The question is which thickness of a film with (110) faces brings the density of states near the Fermi level of Al2CoIr (Heusler) to 0.345 states/eV per atom, within 0.010 states/eV per atom. Calculations with r2SCAN in the unnamed code answer it. Runs are possible only at 4.1, 8.3, 12.4 and 16.5 Å.

First setting: 4.1 Å. Result: 0.926 states/eV per atom. The first setting lay at the edge of the range. The resulting value was too high. The search could only continue in one direction. It continued with 12.4 Å. The value there is 0.374 states/eV per atom. The last step went the right way, but not far enough. The next run goes further, to 16.5 Å. It gives 0.340 states/eV per atom. This is close enough to 0.345 states/eV per atom. The search is complete.